At which biaxial strain in the (0001) plane does the volume per atom of SiGe (wurtzite) come to 23.1 Å³, within 0.1 Å³? Runs with vdW-DF-cx in VASP were made to find out. Only the settings 0, +1.2, +2.4 and +3.6 % were available for the runs.

The search began at 0 %, which gave 21.7 Å³. The next setting, +2.4 %, was chosen on the side indicated by the fact that stretching a crystal usually gives it more volume, as the value so far was too low. It gave 22.6 Å³. A linear estimate from the last two runs put the target at about +3.7 %. The run was made at +3.6 %, the nearest available, and gave 23.1 Å³. This was within the tolerance, and the search ended after three runs.

A record of all runs, in the order in which they were performed, is given below.

| strain (%) | volume per atom (Å³) |
|---|---|
| 0 | 21.7 |
| 2.4 | 22.6 |
| 3.6 | 23.1 |